**Crystals of space group I-42d that contain nitrogen screened for a given bulk modulus**

The question was which of 9 crystals of space group I-42d that contain nitrogen would give a bulk modulus of 150 GPa, with a tolerance of 1 GPa. Candidates were calculated one after the other with MACE-MPA-0 in MACE.

Before the search began, we collected the mean nearest-neighbour distance of each candidate from earlier calculations, as shown in the table.

```
candidate  mean nearest-neighbour distance (Å)
MgSnN2                                   2.100
Ge2SnN4                                  1.898
BeGeN2                                   1.809
TiCdN2                                   2.022
MgGeN2                                   1.945
BePbN2                                   1.898
CdGeN2                                   1.987
MgTiN2                                   1.981
TiZnN2                                   1.968
```

The choice of the next candidate followed earlier results for crystals of space group I-42d that contain nitrogen, in which a larger mean nearest-neighbour distance was mostly accompanied by a lower bulk modulus.

The first candidate was MgTiN2, whose bulk modulus came out at 145 GPa. The value fell short of the target, so the search turned to a crystal with a smaller mean nearest-neighbour distance, TiZnN2 at 1.968 Å. The result was 150 GPa. With this result close enough to 150 GPa, the search among the crystals was complete.